Among 8 crystals that contain indium, the search is for a crystal with a mean nearest-neighbour distance of 2.5268 Å, within 0.0300 Å, and the candidates are taken one by one and calculated with PBEsol using VASP 6.6.1. For all candidates the mean atomic mass is known in advance, as the following table shows.

| candidate | mean atomic mass (u) |
|---|---|
| In2CuAuS4 (I-4) | 77 |
| Al2In2AsN3 (Pm) | 50 |
| LiInTe2 (I-42d) | 94 |
| In7Sb2As5 (R3m) | 102 |
| Mn6GaInN2 (P4/mmm) | 54 |
| GaIn2SbN2 (Imm2) | 75 |
| Ta3Nb3In2 (Pmm2) | 131 |
| In2CoNi2 (P3m1) | 81 |

Among crystals that contain indium, a higher mean atomic mass has mostly gone together with a larger mean nearest-neighbour distance in earlier results, which provides a guide for the search. The search opens with In2CuAuS4, for which the mean nearest-neighbour distance comes to 2.3570 Å. The result is too low, so a candidate with a higher mean atomic mass is needed, and LiInTe2, at 94 u, gives 2.7455 Å. A linear estimate based on the last two results suggests a mean atomic mass of about 84 u. Of the remaining crystals, In2CoNi2 (81 u) lies nearest to this, and its result is 2.4570 Å. After three runs, the search ends without a match. Taken together with the rule that guided the selection, the results so far place the wanted crystal at a mean atomic mass between 81 u and 94 u, yet none of the candidates still untried falls within that interval. The closest result obtained was that of In2CoNi2, at 2.4570 Å.